**Searching crystals that contain lithium for a target shear modulus**

10 crystals that contain lithium are candidates. Target shear modulus: 24.55 GPa, within 0.90 GPa. Each is calculated in turn with r2SCAN in GPAW. Each candidate already has a calculated volume per atom, listed below.

```
candidate     structure  volume per atom (Å³)
NaLiS          P6_3/mmc                  17.7
LiBr           wurtzite                  25.3
LiZn              Fd-3m                  14.2
Li2S               Pnma                  14.5
Li3Pb             Fm-3m                  18.6
LiPb             P4/mmm                  22.3
LiInSn     half-Heusler                  25.3
LiAg7             Fm-3m                  17.0
LiCd              Fd-3m                  18.5
LiMgAl     half-Heusler                  20.8
```

For crystals that contain lithium, earlier results link a larger volume per atom mostly to a lower shear modulus, which guides the next choice.

The first candidate, LiZn, gives 29.89 GPa.

To bring the result down, LiAg7 was tried, having a larger volume per atom of 17.0 Å³. It gives 33.18 GPa.

With LiAg7 the result moved away from the target. So volume per atom is not all that counts, and the search continues. To bring the result down, LiPb was tried, having a larger volume per atom of 22.3 Å³. It gives 13.70 GPa.

Linear estimate from the last two results: volume per atom about 19.3 Å³. Closest remaining is Li3Pb, at 18.6 Å³, giving 18.19 GPa.

That is too low, so the next candidate has a smaller volume per atom: NaLiS, with 17.7 Å³. It gives 24.68 GPa.

This is the crystal sought, found after five runs.